The aim here is to find the biaxial strain in its plane at which the band gap of Bi2S3 (single layer) reaches 0.83 eV, to within 0.02 eV. This was done with calculations using PBEsol in FLEUR. Before these calculations, the structures were relaxed using a different method, r2SCAN. The calculations were limited to the settings -2, -1, 0, +1 and +2 %. Any answer therefore refers to one of these values rather than to a point in between.

I started at −2 %, which gives 1.21 eV. The first run used the setting at one end of the available range, and the value it gave was too high. This meant that only the settings on one side of it were left to try, so the next run used 0 %, which gave 1.01 eV. The last two runs, joined by a straight line, point to about +1.8 %. At +2 %, the closest setting to that, the value is 0.84 eV. The run at +2 % gives 0.84 eV, close enough to 0.83 eV, and the search stopped here after three runs.